Task for K4Li2AsP (Amm2): tune the biaxial strain in the (001) plane until the minimum direct gap hits 0.865 eV, within 0.010 eV. All runs use PBE in VASP. The only settings we can calculate are -3, -1.5, 0, +1.5 and +3 %.

Starting point 0 %. Result: 0.963 eV. Above target, direction unknown. Second run at -1.5 %: 1.022 eV. From the last two runs a straight line gives roughly +2.5 %. We take +3 % as the nearest setting. Result: 0.843 eV. We narrow in between 0 % and +3 % with a run at +1.5 %, which yields 0.903 eV. The target of 0.865 eV lies between the results for +1.5 % and +3 %, which are neighbouring settings, but neither result falls within the tolerance. The closest is +3 %, with 0.843 eV. A straight line between the two results reaches the target at about +2.5 %. The search ends without a match.